The search concerns 13 crystals that contain germanium. The aim is to find one with a Debye temperature of 557 K ± 20 K, calculating the candidates one at a time with PBE in VASP.

For each candidate, the mean nearest-neighbour distance is already available from previous calculations.

```
candidate           mean nearest-neighbour distance (Å)
AlGeAsSe (P4/mmm)                                 2.713
ZrHfGeO6 (P3m1)                                   2.124
Ge2Sn2Te3Se (Cm)                                  2.852
GeTe (NiAs type)                                  3.030
Mg2ZrGeO6 (R3)                                    1.979
Ge3N4 (Fd-3m)                                     1.945
GeS2O6 (P2_1/c)                                   1.605
HfTiSiGeO8 (I-4m2)                                1.758
Si10GeSn (Cm)                                     2.380
GeC7 (P-43m)                                      1.655
RbAlGeO4 (P6_3)                                   1.950
Zn3Si2GeN6 (P31m)                                 1.812
HfGeN2 (P4/mmm)                                   2.276
```

The choice is guided by earlier results for crystals that contain germanium. In these, a larger mean nearest-neighbour distance mostly accompanies a lower Debye temperature.

1. GeC7 is calculated first and gives a Debye temperature of 1404 K.
2. The value lies above the target. Next comes GeTe, which has a larger mean nearest-neighbour distance, namely 3.030 Å, and gives 239 K.
3. The last two results, taken on a straight line, point to a mean nearest-neighbour distance near 2.655 Å. The next candidate is therefore AlGeAsSe, at 2.713 Å, which gives 368 K.
4. A straight line through the two most recent points reaches the target at a mean nearest-neighbour distance of roughly 2.249 Å. The nearest candidate left is HfGeN2, at 2.276 Å, and its result is 423 K.
5. The value lies below the target. Next comes Mg2ZrGeO6, which has a smaller mean nearest-neighbour distance, namely 1.979 Å, and gives 597 K.
6. A straight line through the last two results puts the target at a mean nearest-neighbour distance of about 2.047 Å. Of the remaining candidates, ZrHfGeO6 is nearest, with 2.124 Å. It gives 472 K.

The search ends without a match. From the results so far and the rule guiding the search, the wanted crystal should have a mean nearest-neighbour distance between 1.979 Å and 2.124 Å. None of the untried candidates falls in that interval. The closest result was that of Mg2ZrGeO6, at 597 K.